The aim is to find, among 12 crystals that contain iodine, one with a maximum zone-centre phonon frequency without LO shift of 148 cm⁻¹, within 10 cm⁻¹. Candidates are calculated one by one with PBE+D3(BJ) in VASP. Candidates and their mean nearest-neighbour distance, from prior calculations:

| candidate | structure | mean nearest-neighbour distance (Å) |
|---|---|---|
| RhAsI | P3m1 | 2.55 |
| NiICl | R3m | 2.53 |
| BiI3 | R-3 | 3.09 |
| Be2PI | P3m1 | 2.18 |
| AgBiSbI | R3m | 2.97 |
| ZnHgPI | P3m1 | 2.55 |
| SnPbI4 | P2/m | 3.20 |
| CdPbI4 | R-3m | 3.12 |
| ScNbP2I2 | Pm | 2.58 |
| TiPbI6 | R3 | 2.81 |
| ZrZnI6 | R3 | 2.85 |
| CdHgI2Br2 | Pmm2 | 2.72 |

Trend from earlier results, limited to crystals that contain iodine: larger mean nearest-neighbour distance, mostly lower maximum zone-centre phonon frequency without LO shift. Candidates are picked accordingly.

1. First calculated: ZnHgPI, at 315 cm⁻¹.
2. Too high. The next choice is ZrZnI6, whose mean nearest-neighbour distance is larger at 2.85 Å. It yields 193 cm⁻¹.
3. From the last two points, a linear estimate points to a mean nearest-neighbour distance of roughly 2.96 Å. AgBiSbI, with 2.97 Å, is the nearest candidate left. Its result is 152 cm⁻¹.

This crystal meets the criterion, so no further candidates are checked.